## Searching over the pressure for a wanted volume per atom of Sr2HfSnO6 (P4/m)

Here we search for the pressure that gives Sr2HfSnO6 (P4/m) a volume per atom of 12.924 Å³, to within 0.060 Å³. The calculations are done with PBEsol, using VASP. Before we look for an answer, keep in mind that calculations can only be run at a fixed set of settings, namely 0, 4, 8 and 12 GPa.

To start, we run the calculation at 0 GPa. It gives 13.387 Å³.

At this point the result is too high. Here a basic fact helps us: pressure lowers the volume per atom. Following it, we choose 8 GPa for the next run and obtain 12.791 Å³.

Since the target is between what we found at 0 GPa and at 8 GPa, we next run at 4 GPa, which sits between these settings. The result is 13.072 Å³.

Between 4 GPa and 8 GPa there is no further setting to try, and the target of 12.924 Å³ falls between their results. Since neither lies within the tolerance, no setting matches. Of the two, 8 GPa comes closest, giving 12.791 Å³. Joining the two results by a straight line, we would reach the target at about 6.1 GPa.